## Finding the biaxial strain in the (001) plane that gives ZnTe (zinc blende) a target mean nearest-neighbour distance

At which biaxial strain in the (001) plane does ZnTe (zinc blende) attain a mean nearest-neighbour distance of 2.6797 Å, within 0.0010 Å? PET-OMat-S calculations in UPET 0.3.1 address this. Within this study, simulations are restricted to 0, +0.8, +1.6 and +2.4 %.

A first calculation at +1.6 % returns 2.6893 Å. Physical reasoning sets the next step: stretching a crystal usually moves its atoms apart. As the value is too high, the search continues at +0.8 % and obtains 2.6831 Å. Next comes 0 %, the setting closest to the linear estimate of about +0.36 %. It gives 2.6772 Å. Although the target of 2.6797 Å falls between the results for 0 % and +0.8 %, neither neighbouring setting is within the tolerance. The nearest result, 2.6772 Å, comes from 0 %. Interpolating linearly gives an estimate of about +0.34 %.